The biaxial strain in the (100) plane required for the mean nearest-neighbour distance of Ta2O5 (C2/m) to reach 1.8852 Å, within a tolerance of 0.0006 Å, is located by a series of PBE runs in GPAW. The search was confined to the discrete settings -1, 0, +1 and +2 %.

The search is started at 0 %, where 1.8888 Å is obtained. −1 % was tried next, because the value so far was too high and stretching a crystal usually moves its atoms apart. It gave 1.8848 Å.

The tolerance is therefore satisfied, and the search was completed after two runs. If the runs are interpolated, exactly 1.8852 Å is reached at about −0.90 %.